Search over biaxial strain in the (0001) plane for a target mean nearest-neighbour distance in CoCu6Pt (P-6m2)

The aim here is to find the biaxial strain in the (0001) plane at which the mean nearest-neighbour distance of CoCu6Pt (P-6m2) reaches 2.578 Å within 0.002 Å, using MACE-MPA-0 calculations in MACE. Runs are available at -1.5, -0.75, 0, +0.75 and +1.5 % and at no other settings, which means the setting in question can only be one of these.

A first calculation at 0 % yields 2.573 Å. It is known that stretching a crystal usually moves its atoms apart. With the current value too low, this pointed the search toward +1.5 %, and the run there gave 2.583 Å. Drawing a straight line through the two most recent points puts the target at roughly +0.75 %, and the run at +0.75 %, the nearest available setting, yields 2.579 Å. That is close enough to 2.578 Å to fall within the tolerance, and no further runs were needed.